In this exercise we look among 12 crystals that contain lithium for one with a volume per atom of 29.0 Å³, within 0.7 Å³. The volume per atom is calculated for one candidate at a time with PET-MAD-S 1.6+D3(BJ) in UPET 0.3.1.

We can use the mean atomic mass, which is already known for all candidates, and which the table below lists.

| candidate | structure | mean atomic mass (u) |
|---|---|---|
| LiBr | wurtzite | 43.42 |
| Li3BiTe3 | R3c | 87.51 |
| LiAuIBr | P3m1 | 102.68 |
| CaLiAlF6 | P312 | 20.89 |
| NaLiSb2F12 | R-3m | 31.34 |
| LiGaS2 | I-42d | 35.20 |
| LiCl | wurtzite | 21.20 |
| NaLiCl2 | P4/mmm | 25.21 |
| LiGaTe2 | I-42d | 82.97 |
| LiNbO3 | R-3c | 29.57 |
| LiBiBr4 | R-3m | 89.26 |
| Li8PbO6 | R-3 | 23.91 |

Earlier results for crystals that contain lithium show that those with a higher mean atomic mass mostly have a larger volume per atom, and we use this to guide the choice of candidates. We start with LiGaS2, whose volume per atom comes out as 19.6 Å³. That falls short of the target, so we move to Li3BiTe3, which has a higher mean atomic mass of 87.51 u. The calculation gives 27.7 Å³. A straight line through the last two results puts the target at a mean atomic mass of about 95.91 u. Nearest remaining: LiBiBr4 (89.26 u), which gives 27.7 Å³. The result lies below the target. Following the rule of thumb, we pick a crystal whose mean atomic mass is higher, namely LiAuIBr (102.68 u), and obtain 28.7 Å³. The search among the crystals is complete, since this one meets the target of 29.0 Å³.